The question: at which biaxial strain in the (010) plane does the volume per atom of Na2CO3 (C2/m) reach 11.564 Å³, within 0.030 Å³? Calculations with PET-MAD-S 1.6 in UPET 0.3.1 answer it. Runs are available only at -1, 0, +1 and +2 %.

At 0 %, the first run yields 11.198 Å³. So far the value is too low. We know that stretching a crystal usually gives it more volume. The search therefore moves to +1 %. The result is 11.374 Å³.

The last two runs define a straight line. That line hits the target at roughly +2.1 %. The run at +2 %, the nearest setting, gives 11.546 Å³. This falls within the tolerance. No further runs are needed.